Using MACE-MPA-0 in MACE 0.3.16, we calculate the mean nearest-neighbour distance of NiPtSi2 (Pmc2_1) at several settings of the strain along [010] under uniaxial stress, looking for the one that gives 2.3393 Å within 0.0004 Å. Runs are available at -2, -1, 0, +1 and +2 % and at no other settings.

Our starting point is -2 %, which gives 2.3307 Å. It helps to recall that stretching a crystal usually moves its atoms apart. With the value too low, this points us toward 0 %, which gives 2.3350 Å.

The straight line through our last two points crosses the target near +2.0 %. Running at +2 %, the closest setting, gives 2.3393 Å. We are now close enough to the target of 2.3393 Å, and the search is complete after three runs.